This search covers 12 crystals that contain selenium. We seek a minimum direct gap of 0.751 eV within 0.070 eV. Each candidate is calculated in turn with HSE06+D3(BJ) in VASP 6.6.1. Structural relaxation was done separately, with PBE. For each candidate, the known mean atomic mass is given below.

```
candidate    structure  mean atomic mass (u)
Zn3HgTe2Se2       P3m1                101.23
Zn2CdSe2S           Cm                 72.20
Zn2CdSe3          P3m1                 80.01
Cd5PbSe6          P3m1                103.59
Cd4Hg2Se5S        P3m1                106.48
Mg3ZnHg2Se6       P3m1                 84.44
Zn6Se5S           P3m1                 68.27
Cd6Se5S           P3m1                 91.78
ZnPbTeSe           R3m                119.79
ZnCdHgSe3         P3m1                102.55
ZnSe          wurtzite                 72.18
MgSe         rock salt                 51.64
```

For crystals that contain selenium, mean atomic mass and minimum direct gap mostly move in opposite directions in earlier results. A higher mean atomic mass therefore suggests a smaller minimum direct gap. For ZnSe, the first candidate, the minimum direct gap is 2.341 eV. Too high, so a crystal with a higher mean atomic mass is tried: Cd4Hg2Se5S, at 106.48 u, which gives 0.716 eV. It meets the target within the tolerance. The search ends after two runs.